Among 15 crystals of space group Pmn2_1 that contain oxygen, one with a maximum zone-centre phonon frequency without LO shift of 709.9 cm⁻¹ ± 10.0 cm⁻¹ is to be found. MACE-MPA-0 calculations in MACE are made for one candidate at a time. For reference, mean nearest-neighbour distance is listed below for all candidates, taken from calculations made earlier.

```
candidate,mean nearest-neighbour distance (Å)
TaIrO4,1.98
NbSO,2.14
Sc2TiPbO6,2.05
TiWO5,1.85
TaNbO4,1.99
HfWO5,1.92
YHO2,1.49
TiSiO4,1.84
Sc2HfPbO6,2.13
MgCoO2,1.97
Li3SbO4,1.94
HfNbO4,1.97
TaVO4,1.93
Sc2ZrPbO6,2.14
MgCuO2,1.97
```

For crystals of space group Pmn2_1 that contain oxygen, earlier results indicate that the maximum zone-centre phonon frequency without LO shift is mostly lower when the mean nearest-neighbour distance is larger. This trend was applied when selecting candidates.

NbSO is calculated first, and its maximum zone-centre phonon frequency without LO shift comes out as 385.3 cm⁻¹. The value lies below the target, and a candidate with a smaller mean nearest-neighbour distance is taken: Sc2TiPbO6 (2.05 Å), which gives 620.9 cm⁻¹. Fitting a straight line to the last two results gives a mean nearest-neighbour distance of about 2.02 Å. So TaNbO4 is next, at 1.99 Å. Its result is 624.0 cm⁻¹. Too low a value is found, so the search moves to a smaller mean nearest-neighbour distance. For HfNbO4, with 1.97 Å, 667.9 cm⁻¹ is obtained. The result is below the target. Li3SbO4, whose mean nearest-neighbour distance is smaller (1.94 Å), is calculated next, and 710.7 cm⁻¹ is obtained. Since the result lies within the tolerance of the target, the search among the crystals is ended here, after five runs.